## Which biaxial strain in the (10-10) plane gives Cs2PtC2 (P-3m1) the minimum direct gap we want?

Using r2SCAN in GPAW 26.7.0, we search for the biaxial strain in the (10-10) plane at which the minimum direct gap of Cs2PtC2 (P-3m1) equals 1.39 eV within 0.02 eV. The settings you can choose from are -2.25, -1.5, -0.75 and 0 %, and nothing in between can be run.

At -0.75 %, the first calculation gives 1.36 eV.

The result is too low, but a single run cannot tell us which way to move. A second run at -2.25 % gives 1.21 eV.

This step took us further from the target, so we go to the other side, to 0 %, and get 1.44 eV.

The target of 1.39 eV sits between the results for -0.75 % and 0 %, but no setting lies between these two, and neither result is within the tolerance. The closest is -0.75 %, with 1.36 eV. A straight line through both results hits the target at about -0.47 %.

To keep track, every run mentioned above is listed here in the order in which it was made.

```
strain (%)  minimum direct gap (eV)
-0.75                          1.36
-2.25                          1.21
0                              1.44
```